# Finding the strain along [010] under uniaxial stress that gives CaTiCd4Sb4 (P2/m) a chosen uniaxial stress

We want the strain along [010] under uniaxial stress at which CaTiCd4Sb4 (P2/m) has a uniaxial stress of -0.8 GPa, within 0.1 GPa. To find it, runs are made with PBEsol in VASP 6.6.1. Runs are possible at -2.4, -1.2, +1.2 and +2.4 % and at no other settings.

Starting at +1.2 %, we obtain 0.5 GPa. So far the result is too high. Given that more stretching needs more tensile stress, the setting on the side indicated is -1.2 %, and it yields -0.5 GPa. Drawing a straight line through the last two results, we expect the target at about -1.9 %. The nearest setting we can use is -2.4 %. It gives -1.0 GPa. The target of -0.8 GPa lies between the results for -2.4 % and -1.2 %, which are neighbouring settings, yet neither result falls within the tolerance. The closer of the two is -2.4 %, with -1.0 GPa. A straight line between the two results reaches the target at about -1.9 %.